### Setting the mean nearest-neighbour distance of Ga5Sb2As3 (Cm) through the biaxial strain in the (001) plane

This section determines, by calculation with PET-OMAD-S in UPET, the biaxial strain in the (001) plane that gives Ga5Sb2As3 (Cm) a mean nearest-neighbour distance of 2.4858 Å to within 0.0010 Å. At settings other than -2.25, -1.5, -0.75 and 0 %, no runs could be done.

The calculation at 0 % serves as a starting point and gives 2.4924 Å. It is known that stretching a crystal usually moves its atoms apart. With the current value too high, the search therefore moves to −0.75 %, where the result is 2.4859 Å. This lies within the tolerance, and the search ends after two runs.